# The biaxial strain in the (001) plane at which YZn (CsCl type) reaches a target mean nearest-neighbour distance

For YZn (CsCl type), we search for the biaxial strain in the (001) plane that gives a mean nearest-neighbour distance of 3.0406 Å within 0.0020 Å. The calculations use PBEsol in the unnamed code. Calculations are possible at -2, -1, 0, +1 and +2 % and at no intermediate or further settings.

The search begins at 0 %, where the result is 3.0499 Å.

The value so far is too high. Since stretching a crystal usually moves its atoms apart, the next run moves to −1 %, which gives 3.0404 Å. This is close enough to the target of 3.0406 Å, which ends the search after two runs.